The question was which pressure brings the volume per atom of NaCNO (R3m) to 11.360 Å³, give or take 0.100 Å³. I answered it with r2SCAN+rVV10 runs in VASP 6.6.1. The calculations can only be done at 0, 2.5, 5, 7.5 and 10 GPa, so those are the values to pick from.

I started at 0 GPa. That gave 13.376 Å³. The value so far is too high. We know that pressure lowers the volume per atom. So I tried 2.5 GPa next. It gives 12.500 Å³. A straight line through the two latest results hits the target near 5.8 GPa. The nearest setting is 5 GPa, and there the result was 11.905 Å³. Drawing a straight line through the last two points gives about 7.3 GPa. The closest I could run was 7.5 GPa, which gave 11.415 Å³. This lies within the tolerance of the target. The search took four runs.